### Solution: choosing the biaxial strain in the (001) plane that gives KGdIr2Se6 (P4/mmm) its wanted mean nearest-neighbour distance

The task is to find the biaxial strain in the (001) plane at which KGdIr2Se6 (P4/mmm) has a mean nearest-neighbour distance of 2.670 Å, within 0.001 Å. The runs use PBE in the unnamed plane-wave code. Results can be obtained for -1.2, 0, +1.2 and +2.4 %, and for no other settings.

Starting at 0 %, the result is 2.659 Å. So far the result is too low, and stretching a crystal usually moves its atoms apart. This points to +2.4 % as the next setting. It gives 2.670 Å. This is within the tolerance, so the search ends here.